**Setting the mean nearest-neighbour distance of SiGe6Pb (Amm2) by adjusting the strain along [010] under uniaxial stress**

Using PBEsol+D3 in GPAW 26.7.0, we look for the strain along [010] under uniaxial stress that brings the mean nearest-neighbour distance of SiGe6Pb (Amm2) to 2.486 Å, within 0.001 Å. The set of possible runs is fixed: -1.6, -0.8, 0, +0.8 and +1.6 %.

We start at 0 %, which gives 2.481 Å. So far the result is too low, and we know that stretching a crystal usually moves its atoms apart. That points to +1.6 % as the next setting. It gives 2.486 Å. That meets the target: at +1.6 %, the value is 2.486 Å, close enough to 2.486 Å, after two runs in all.